Finding the biaxial strain in the plane normal to [001] that gives CdSe (wurtzite) its desired width of the top valence band

The aim here is to find the biaxial strain in the plane normal to [001] at which CdSe (wurtzite) attains a width of the top valence band of 1.87 eV, to within 0.02 eV. The answer comes from calculations with r2SCAN, run in the unnamed plane-wave code. Within this study, a crystal can be computed at -4.42, -3.28, -2.15, -0.81, 0 and +3.38 % only.

An initial run is made at 0 %, and it gives 1.67 eV. This is too low, and a single run does not show which way to go, so a second run is made at -3.28 %. It gives 1.88 eV. This meets the target within the tolerance, and two runs were needed in all.